We want the volume per atom of Cr2CdS4 (spinel) at 19.419 Å³, within 0.010 Å³, and need the biaxial strain in the (001) plane that gets us there. Method: r2SCAN, program: the unnamed code. The available settings are limited to -1, -0.5, 0, +0.5 and +1 %, and the answer must be sought among these.

First run at -0.5 %: 19.349 Å³. +0.5 % is the next setting to try, since the current value is too low and stretching a crystal usually gives it more volume. It comes out at 19.495 Å³.

Drawing a straight line through the last two points puts the target near -0.02 %. So next is 0 %: 19.423 Å³. That is within the tolerance, so the search stops here after three runs.